We search 10 crystals of space group I4/mmm for a bulk modulus of 40 GPa, allowing a tolerance of 6 GPa. Each candidate is treated individually with MACE at the MACE-MPA-0 level.

The mean nearest-neighbour distance of each candidate, known from earlier calculations, is listed below.

| candidate | mean nearest-neighbour distance (Å) |
|---|---|
| MnNi4Cu3 | 2.54 |
| CuPd3 | 2.74 |
| GaPb2 | 3.22 |
| Na5Sr2As3 | 3.11 |
| V8Au | 2.54 |
| FeCoNi4Pt6 | 2.65 |
| Sr4TaNbAl2O12 | 2.11 |
| NiAuSn | 2.69 |
| Fe2Co3Pt2 | 2.57 |
| Sr4As2O | 2.75 |

The choice of the next candidate is informed by earlier results for crystals of space group I4/mmm, in which the bulk modulus tends to be lower where the mean nearest-neighbour distance is larger. Calculation of the bulk modulus of FeCoNi4Pt6, the first candidate, gives 214 GPa. The result being too high, the search proceeds to GaPb2, whose mean nearest-neighbour distance of 3.22 Å is larger. It returns 41 GPa. This crystal is therefore the one sought, and the search ends after two runs.